**ZnSiAs2 (I-42d): setting the minimum direct gap through the choice of biaxial strain in the (001) plane**

I searched for the biaxial strain in the (001) plane that gives ZnSiAs2 (I-42d) a minimum direct gap of 1.13 eV, accepting a deviation of 0.01 eV. All runs used LDA with PySCF 2.15.1. Structural relaxation was carried out separately, with PBEsol, prior to these calculations. Calculations can only be run at the following settings: -3, -2, -1 and 0 %.

At 0 %, the calculation gives 1.00 eV. An extreme setting was used first, and the value it produced is too low. The remaining options are all on one side, so the next run is at −2 %, with the result 1.17 eV. The results at −2 % and 0 % are on either side of the target. A run at −1 %, in between, gave 1.13 eV. This meets the target within the tolerance. The search is complete after three runs.